Matching a target ionisation energy across films with (010) faces that contain sulfur

This search asks which of 17 films with (010) faces that contain sulfur has an ionisation energy of 4.474 eV, within 0.060 eV. We calculate the ionisation energy with PBE in GPAW, one candidate at a time. Earlier calculations give the mean nearest-neighbour distance of each candidate, listed below.

```
candidate        crystal structure    film  mean nearest-neighbour distance (Å)
Ge2TeS(010)                     Cm   4.0 Å                                2.530
Zn4TeSeS2(010)                  Cm   8.1 Å                                2.365
SnPbTeS(010)                    Cm   8.8 Å                                2.765
Pb5TeS4(010)                  C2/m   4.3 Å                                2.756
Na2LaLuS4(010)                C2/m  10.1 Å                                2.716
Na2Bi2TeS3(010)                 Cm   6.3 Å                                2.666
Pb5Se2S3(010)                 Immm  12.2 Å                                2.803
CuAsS(010)                    Pnma   3.8 Å                                2.236
BaSeS(010)                      Cc   4.9 Å                                2.523
GaInS3(010)                     Cm   7.6 Å                                2.340
Ge3TeSeS(010)                   Cm  10.0 Å                                2.542
Zn4SeS3(010)                    Cm   9.8 Å                                2.327
CuAgS(010)                    Cmcm  10.3 Å                                2.288
Cu2SnS3(010)                    Cc   5.8 Å                                2.307
BeCd2Se2S(010)                Imm2  12.3 Å                                2.351
Au2S3(010)                    Fdd2   7.2 Å                                2.324
Cd3TeSeS(010)                 Imm2   4.4 Å                                2.577
```

The search draws on a trend from earlier results: films with (010) faces that contain sulfur with a larger mean nearest-neighbour distance mostly have a lower ionisation energy. The search begins with Na2Bi2TeS3(010), which gives 4.607 eV. Since the value is too high, we move to a larger mean nearest-neighbour distance and calculate Na2LaLuS4(010) (2.716 Å), which yields 4.710 eV. The rule of thumb fails for Na2LaLuS4(010), whose result moves away from the target. Other factors besides the mean nearest-neighbour distance matter. Since the value is too high, we move to a larger mean nearest-neighbour distance and calculate Pb5Se2S3(010) (2.803 Å), which yields 4.485 eV. That matches the target of 4.474 eV within the tolerance, and the search ends after three runs.